**Matching a required volume per atom among crystals that contain manganese**

The search covers 11 crystals that contain manganese for a volume per atom of 13.95 Å³ ± 0.20 Å³. Each candidate is calculated separately with PBEsol in VASP. Known mean atomic mass for all candidates is listed below.

<table>
<tr><th>candidate</th><th>structure</th><th>mean atomic mass (u)</th></tr>
<tr><td>Mn3GaCo3Si</td><td>P4mm</td><td>54.9</td></tr>
<tr><td>CaMnIrP2</td><td>I-4m2</td><td>69.8</td></tr>
<tr><td>Mn2AlAu</td><td>Pmmm</td><td>83.5</td></tr>
<tr><td>Cs2MnSe2</td><td>Ibam</td><td>95.7</td></tr>
<tr><td>MnSeO4</td><td>Cmcm</td><td>33.0</td></tr>
<tr><td>MnS2</td><td>Pnnm</td><td>39.7</td></tr>
<tr><td>MnAu2</td><td>I4/mmm</td><td>149.6</td></tr>
<tr><td>Mn3BN3</td><td>P4/mmm</td><td>31.1</td></tr>
<tr><td>MnCu3</td><td>Cmmm</td><td>61.4</td></tr>
<tr><td>Ti2MnPbO6</td><td>P4/mmm</td><td>45.4</td></tr>
<tr><td>MnPd5</td><td>Cmmm</td><td>97.8</td></tr>
</table>

For crystals that contain manganese, earlier results link a higher mean atomic mass to a larger volume per atom in most cases. This trend guides which candidate comes next.

1. Candidate one, Mn3BN3, yields 8.40 Å³.
2. The result is below target. Next is MnCu3, with a higher mean atomic mass of 61.4 u, giving 11.84 Å³.
3. A straight-line estimate gives a mean atomic mass of about 80.0 u. Of the remaining candidates, Mn2AlAu at 83.5 u is nearest. Result: 14.06 Å³.

The result lies within the tolerance, so the search stops at this crystal.